### Which of the crystals of four elements had the wanted minimum direct gap

To find which of 11 crystals of four elements reached a minimum direct gap of 1.484 eV, within 0.060 eV, candidates were calculated singly with PBE+D3 in PySCF 2.15.1. Before these calculations, the crystal structures had been relaxed with PBE. Each candidate's mean atomic mass was already available and is listed below.

| candidate | mean atomic mass (u) |
|---|---|
| AlInAsP (Pmm2) | 61.92 |
| Cs2InAuI6 (Pmn2_1) | 133.90 |
| Cs2InAuCl6 (Pmn2_1) | 79.03 |
| Cs2SnPbBr6 (P4/mmm) | 107.12 |
| K2Si2Pb2O7 (P-3) | 50.83 |
| LaCuSeO (P4/nmm) | 74.36 |
| LaCuSO (P4/nmm) | 62.63 |
| Zn4Te2SeS (Pm) | 78.47 |
| Cs2InAuBr6 (Pmn2_1) | 105.70 |
| LaCuTeO (P4/nmm) | 86.51 |
| Cd4Te2SeS (Pm) | 101.98 |

Among crystals of four elements, a higher mean atomic mass had mostly gone together with a smaller minimum direct gap in earlier results. The search made use of this.

The calculation for Cs2InAuCl6, the first candidate, gave 0.928 eV. Since the value was below the target, LaCuSO was tried next, with a lower mean atomic mass of 62.63 u. The result was 1.770 eV. A straight line through the last two results put the target at a mean atomic mass of about 68.20 u. Of the remaining candidates, LaCuSeO came nearest, with 74.36 u, and it gave 1.493 eV. That was close enough to 1.484 eV, so this crystal was the one the search had been looking for. It took three runs.